Among 12 films with (110) faces, the one with an electron affinity of 3.218 eV is to be found, to within 0.100 eV. The candidates are calculated one at a time in VASP with PBE. For each candidate, the band gap has been calculated before. The values are as follows.

| candidate | crystal structure | film | band gap (eV) |
|---|---|---|---|
| ScPO4(110) | I4_1/amd | 4.7 Å | 4.035 |
| HfSnS4(110) | I4_1/a | 4.4 Å | 1.268 |
| Ca4ZnO5(110) | I4/m | 15.9 Å | 2.276 |
| LiGaS2(110) | I-42d | 10.0 Å | 2.733 |
| LiBO2(110) | I-42d | 8.9 Å | 5.497 |
| Zn2CdO3(110) | – | 10 Å, Cd at the surface | 0.375 |
| InSb(110) | zinc blende | 18.8 Å | 0.250 |
| Na2S(110) | antifluorite | 7.0 Å | 1.968 |
| LiF(110) | rock salt | 7.2 Å | 6.031 |
| CsCl(110) | rock salt | 17.5 Å | 4.177 |
| Mg2Si(110) | antifluorite | 11.2 Å | 0.249 |
| Si(110) | diamond | 7.7 Å, H-capped | 1.240 |

Among films with (110) faces, a larger band gap has mostly been found together with a smaller electron affinity in earlier results. The search is guided by this rule.

A value of 3.803 eV is obtained for ScPO4(110), the first candidate. The result lies above the target. For this reason LiBO2(110) is taken next, as its band gap is larger (5.497 eV). A value of 1.009 eV is obtained. By a linear estimate through the last two points, a band gap of about 4.341 eV would be needed. Of the candidates not yet calculated, CsCl(110) comes nearest, at 4.177 eV, and its result is 1.280 eV. The search ends without a match. From the results obtained so far and the rule used to guide the search, the wanted crystal is expected to have a band gap between 4.035 eV and 4.177 eV, but none of the untried candidates falls in that range. The closest result, 3.803 eV, was obtained for ScPO4(110).